Choice of biaxial strain in the (001) plane for a target density in CdTe (rock salt)

We look for the biaxial strain in the (001) plane at which CdTe (rock salt) has a density of 7.120 g/cm³, within 0.030 g/cm³. The runs use rSCAN in VASP. Admissible settings: -4.5, -3, -1.5 and 0 %. No intermediate values can be computed.

The search begins at 0 %, where the value is 7.050 g/cm³. The last result is too low, and stretching a crystal usually lowers its density. Accordingly, −1.5 % is tried next. It yields 7.177 g/cm³. No setting meets the tolerance. The target 7.120 g/cm³ lies between the results for −1.5 % and 0 %, which are neighbours, but neither result is close enough. The closest is −1.5 %, with 7.177 g/cm³. A straight line between the two results reaches the target at about −0.8 %.